## Searching crystals with the zinc-blende structure for a wanted mean nearest-neighbour distance

Sought is a crystal among 8 crystals with the zinc-blende structure whose mean nearest-neighbour distance lies within 0.0200 Å of 2.3859 Å. Calculations use SevenNet-l3i5 in SevenNet 0.13.0, one candidate after another.

Known in advance is the mean atomic mass of every candidate:

```json
[
  {"candidate": "NbP", "mean atomic mass (u)": 61.94},
  {"candidate": "CoGe", "mean atomic mass (u)": 65.78},
  {"candidate": "BeTe", "mean atomic mass (u)": 68.31},
  {"candidate": "PdSe", "mean atomic mass (u)": 92.70},
  {"candidate": "MgO", "mean atomic mass (u)": 20.15},
  {"candidate": "CdO", "mean atomic mass (u)": 64.20},
  {"candidate": "InAs", "mean atomic mass (u)": 94.87},
  {"candidate": "GeSn", "mean atomic mass (u)": 95.67}
]
```

Among crystals with the zinc-blende structure, a higher mean atomic mass has mostly gone with a larger mean nearest-neighbour distance in earlier results, so the search uses this as a guide.

The first candidate is GeSn, with a mean nearest-neighbour distance of 2.6583 Å. To bring the value down, NbP is taken next, since its mean atomic mass is lower (61.94 u). The result is 2.4069 Å. That is too high, so a crystal with a lower mean atomic mass comes next: MgO, with a mean atomic mass of 20.15 u. It gives 1.9995 Å. Answer: none of the remaining candidates. To reach the target of 2.3859 Å, the wanted crystal would need a mean atomic mass from 20.15 u to 61.94 u, judging by the results so far and the rule used in the search. No untried candidate lies in that range. The nearest result came from NbP, at 2.4069 Å.